Goal: find the strain along [111] under uniaxial stress at which the transverse strain of W (Pm-3n) reaches −0.7 %, within 0.1 %. We run PBEsol calculations in Quantum ESPRESSO 7.5. The only settings we can calculate are -2, -1, +1 and +2 %.

The run at −2 % gives 0.7 %. The current value is too high. Because a crystal that is stretched in one direction usually shrinks across it, the search continues with +1 % and gets −0.3 %. Drawing a straight line through the last two points puts the target near +2.2 %. At +2 %, the nearest option, we obtain −0.7 %. That is within the tolerance. The search takes three runs in total.